The aim is to find the strain along [010] under uniaxial stress that brings the transverse strain of TiGe2 (Fddd) to 0.145 %, with a tolerance of 0.030 %. Runs were done with r2SCAN in VASP. The available settings are limited to -3, -1.5, +1.5 and +3 %.

Starting at −3 %, the result is 0.262 %. The value so far is too high. Since a crystal that is stretched in one direction usually shrinks across it, the next run uses +1.5 %, which gives −0.120 %. A linear estimate from the last two runs puts the target at about −1.6 %. The closest setting available, −1.5 %, was used and gives 0.126 %. The result is close enough to the target of 0.145 %, and three runs were needed in total.

The runs are summarized in the following table, in chronological order.

| strain (%) | transverse strain (%) |
|---|---|
| −3 | 0.262 |
| 1.5 | −0.120 |
| −1.5 | 0.126 |